### Change in volume per atom as a selection criterion for tantalum-doped crystals that contain oxygen

This section describes a search among 17 tantalum-doped crystals that contain oxygen for a change in volume per atom of -0.612 %, with a tolerance of 0.090 %. Calculations are performed with PBEsol in VASP 6.6.1, one candidate at a time.

Below, each candidate is listed with its distance to the site's neighbours from earlier calculations.

```
candidate,crystal structure,defect,mean distance to neighbours (Å)
KSrNbPO6,F-43m,"Ta-doped, cell of 40 atoms",2.0183
Hf2CO,R-3m,"Ta-doped, cell of 28 atoms",2.2718
MgZnMo2O8,P2,"Ta-doped, cell of 24 atoms",1.9205
ZnO,wurtzite,"Ta-doped, cell of 36 atoms",1.8858
Ti3WO8,Cmmm,"Ta-doped, cell of 24 atoms",2.0001
Ba2NbFeO6,Fm-3m,"Ta-doped, cell of 40 atoms",1.9945
ZrHf3O8,Amm2,"Ta-doped, cell of 24 atoms",1.9964
MgZnSnO4,Imma,"Ta-doped, cell of 28 atoms",1.8712
NbGaO4,P2/c,"Ta-doped, cell of 48 atoms",1.9954
HfCdO3,R3c,"Ta-doped, cell of 30 atoms",2.0022
KNbO3,R3m,"Ta-doped, cell of 35 atoms",1.9275
Ba2TiNbO6,P4/mmm,"Ta-doped, cell of 40 atoms",2.0100
Ba2HfO4,I4/mmm,"Ta-doped, cell of 35 atoms",2.0190
MnMoB2O6,R-3,"Ta-doped, cell of 40 atoms",1.9948
Zr2SiGeO8,I-4,"Ta-doped, cell of 24 atoms",2.1568
Ba2ZnWO6,Fm-3m,"Ta-doped, cell of 40 atoms",1.9893
YNbO4,C2/c,"Ta-doped, cell of 24 atoms",1.9062
```

Among tantalum-doped crystals that contain oxygen, earlier results show that the change in volume per atom is mostly smaller where the distance to the site's neighbours is larger. The candidates are chosen with this in mind. A first calculation is made for Ta-doped Ba2ZnWO6, yielding 0.215 %. A larger distance to the site's neighbours is sought in the next candidate because the last result lies above the target. This leads to Ta-doped Ba2HfO4, with 2.0190 Å, which gives -0.702 %. This crystal is therefore accepted as the one looked for, and the search is concluded.